Search among 12 crystals that contain lead for a maximum zone-centre phonon frequency without LO shift of 630.29 cm⁻¹ within 30.00 cm⁻¹, calculating one candidate at a time with PBEsol in VASP 6.6.1. Earlier calculations give the mean nearest-neighbour distance of each candidate:

```json
[
  {"candidate": "Sc2ZnPb", "structure": "P4/mmm", "mean nearest-neighbour distance (Å)": 2.950},
  {"candidate": "GeSnPb2", "structure": "P3m1", "mean nearest-neighbour distance (Å)": 2.760},
  {"candidate": "WPbO4", "structure": "I4_1/a", "mean nearest-neighbour distance (Å)": 1.932},
  {"candidate": "SnPb2O6", "structure": "C2/m", "mean nearest-neighbour distance (Å)": 2.099},
  {"candidate": "NiPbC", "structure": "half-Heusler", "mean nearest-neighbour distance (Å)": 2.457},
  {"candidate": "MgSnPbTe3", "structure": "P3m1", "mean nearest-neighbour distance (Å)": 3.071},
  {"candidate": "CaPbC2O6", "structure": "R-3", "mean nearest-neighbour distance (Å)": 1.525},
  {"candidate": "PbHF", "structure": "half-Heusler", "mean nearest-neighbour distance (Å)": 2.510},
  {"candidate": "HgPb3Te3S", "structure": "Pmm2", "mean nearest-neighbour distance (Å)": 2.871},
  {"candidate": "CdPb2Te3", "structure": "P-3m1", "mean nearest-neighbour distance (Å)": 3.115},
  {"candidate": "SnPb3Te3S", "structure": "P4/mmm", "mean nearest-neighbour distance (Å)": 3.054},
  {"candidate": "CsPbIBrCl", "structure": "Pmmm", "mean nearest-neighbour distance (Å)": 3.150}
]
```

The choice is guided by earlier results for crystals that contain lead: where the mean nearest-neighbour distance is larger, the maximum zone-centre phonon frequency without LO shift is mostly lower.

The first candidate, CaPbC2O6, gives 1416.43 cm⁻¹.

To bring the result down, NiPbC was tried, having a larger mean nearest-neighbour distance of 2.457 Å. It gives 212.42 cm⁻¹.

Linear estimate from the last two results: mean nearest-neighbour distance about 2.134 Å. Closest remaining is SnPb2O6, at 2.099 Å, giving 610.52 cm⁻¹.

This crystal meets the target of 630.29 cm⁻¹ within tolerance. Search ends.